Our target is a Fermi velocity of 6.82 ×10⁵ m/s for CaCuO2 (P4/mmm), with a tolerance of 0.01 ×10⁵ m/s. The setting we vary is the pressure, and each run uses PBEsol in VASP 6.6.1. The workflow can run calculations only at 0, 5, 10 and 20 GPa.

Our first setting is 0 GPa. The result is 6.71 ×10⁵ m/s. The first run used the setting at one end of the available range, and its result was too low. That leaves only the settings on one side, so the workflow moves on to 10 GPa, which gives 6.78 ×10⁵ m/s. A linear estimate based on the last two runs points to about 15.7 GPa. At 20 GPa, the closest setting available, we obtain 6.82 ×10⁵ m/s. The result is within the tolerance, which ends the search.